# Determination of the biaxial strain in the (001) plane at which NbMo (Cmmm) attains a target volume per atom

The biaxial strain in the (001) plane at which the volume per atom of NbMo (Cmmm) reaches 16.19 Å³, within 0.03 Å³, was sought by calculations at the SCAN level with VASP 6.6.1. For this search, computations are limited to the settings -3, -2, -1 and 0 %.

The starting point was 0 %, for which 16.56 Å³ was found.

So far the result is too high. It is known that stretching a crystal usually gives it more volume. Accordingly, −2 % is chosen as the next setting, and 16.25 Å³ is obtained.

Although the change was in the right direction, it was insufficient. A run at −3 %, further on, yielded 16.11 Å³.

The search is ended without a suitable setting. For the neighbouring settings −3 % and −2 %, results on either side of 16.19 Å³ were obtained, and neither lies within the tolerance. The nearest result, 16.25 Å³, was given by −2 %. Linear interpolation between the two places the target at about −2.4 %.